Which of 12 films that contain aluminium has an electron affinity of 4.3 eV, within 0.1 eV? The electron affinity is calculated with PBE+D4 in VASP 6.6.1, one candidate at a time. Structures were relaxed beforehand with PBE.

Table of band gaps for the candidates, taken from earlier calculations:

```
candidate	crystal structure	film	band gap (eV)
Al2CuAgO4(11-20)	P-6m2	4.4 Å	1.0
KAlClF3(100)	–	7 Å, Cl at the surface	5.1
Al2Ga2InSb5(11-20)	R3m	8.9 Å	0.7
AlAgTe2(11-20)	R-3m	8.2 Å	2.1
AlBSb2(11-20)	R3m	8.1 Å	0.4
LiAlS2(11-20)	R3m	3.8 Å	3.5
Al5As3P2(11-20)	R3m	4.0 Å	2.1
KAlBrF3(100)	–	7 Å, Br at the surface	4.4
AlGaIn2N4(010)	Cm	8.4 Å	0.8
KAlF4(100)	–	7 Å, F at the surface	6.4
Al2O3(100)	C2/m	17.4 Å	4.3
AlAs(110)	zinc blende	4.1 Å	1.9
```

For films that contain aluminium, a larger band gap has mostly gone with a smaller electron affinity in earlier results. This guides the choice here. Started with Al2Ga2InSb5(11-20). Its electron affinity comes out at 3.9 eV. Since the last result is too low, tried AlBSb2(11-20) (a smaller band gap, 0.4 eV) and got 4.3 eV. Match found: this is the crystal that was looked for. Search closed.